Sought is the crystal among 16 crystals that contain lanthanum with a density of 7.087 g/cm³, within 0.200 g/cm³. The density is calculated one candidate at a time with PBEsol in VASP.

The following table gives the mean atomic mass of each candidate, known in advance.

```
candidate,structure,mean atomic mass (u)
LaPd3P,I-43m,97.8
LaAl3Au,I4mm,83.4
LaRhSi3,I4mm,65.2
LaNiC2,Amm2,55.4
LaYF6,R-3,42.7
LiLaSO,P4/nmm,48.5
LaTlTe2,P2_1/m,149.6
LaZn2,Imma,89.9
LaAl2Ru2Si,P4/mmm,70.5
LaF2,CdI2 type,59.0
LaGa2,P6/mmm,92.8
LaTe,rock salt,133.3
LaAgS2,Cc,77.7
LaMg2,cubic Laves,62.5
NaLaTe2,P4/nmm,104.3
La4Ag3AuSb8,P-42m,128.1
```

Earlier results for crystals that contain lanthanum show that those with a higher mean atomic mass mostly have a higher density. This is used to guide the choice of candidates.

A density of 6.825 g/cm³ is obtained for LaNiC2, the first candidate.

Since the value is too low, LaF2 is calculated next for its higher mean atomic mass of 59.0 u. The result is 5.351 g/cm³.

The value for LaF2 departs from the target despite the rule of thumb, indicating that the mean atomic mass is not decisive by itself. The search proceeds. Since the value is too low, LaGa2 is calculated next for its higher mean atomic mass of 92.8 u. The result is 6.676 g/cm³.

The linear estimate based on the last two results is a mean atomic mass of 103.3 u. NaLaTe2, with 104.3 u, is the closest candidate left, and 5.099 g/cm³ is obtained.

NaLaTe2 does not follow the rule of thumb, as its result moved away from the target. The mean atomic mass thus does not account for everything, and the search is continued. Since the value is too low, LaTlTe2 is calculated next for its higher mean atomic mass of 149.6 u. The result is 7.191 g/cm³.

This crystal is therefore the one that was sought, and the search ends.